# The shear modulus of crystals of space group Fmmm and the search for a target value

Which of 11 crystals of space group Fmmm has a shear modulus of 179.1 GPa, within 4.0 GPa? To answer this, the shear modulus was calculated one candidate at a time using PET-MAD-S 1.6 in UPET 0.3.1.

The following table summarises the volume per atom of each candidate as known from earlier calculations.

\begin{tabular}{lr}
\hline
candidate & volume per atom (Å³) \\
\hline
W3Mo2Si10 & 13.31 \\
Ta2Mo & 17.22 \\
NbW6 & 16.22 \\
Ti8Si7Ge & 14.69 \\
Nb3W2 & 17.26 \\
Nb2W3 & 16.73 \\
WMo6 & 15.84 \\
TiW4 & 16.03 \\
TaMo2 & 16.40 \\
VW2Si4Ge2 & 13.65 \\
TaMo6 & 16.07 \\
\hline
\end{tabular}

Since earlier results for crystals of space group Fmmm show that a larger volume per atom generally comes with a lower shear modulus, this was used as a guide in the search.

The first calculation was done for Ta2Mo, and the result is 56.8 GPa.

As this is too low, a crystal with a smaller volume per atom was needed, so W3Mo2Si10 (volume per atom of 13.31 Å³) came next and gave 176.6 GPa.

This is close enough to the target of 179.1 GPa, so this crystal is the one that was sought, found after two runs.